Target: a mean nearest-neighbour distance of 1.960 Å for TaO2F (P4/mmm), within 0.001 Å. Setting varied: strain along [001] under uniaxial stress. Method: PBE in VASP. Only the settings -3.6, -2.4, -1.2 and 0 % can be used here, so any value in between has to be judged from these runs.

Run 1 is at 0 % and yields 1.971 Å.

The current value is too high, and stretching a crystal usually moves its atoms apart. This points to -2.4 % as the next setting. The run gives 1.960 Å.

That meets the target within the tolerance, which ends the search after two runs.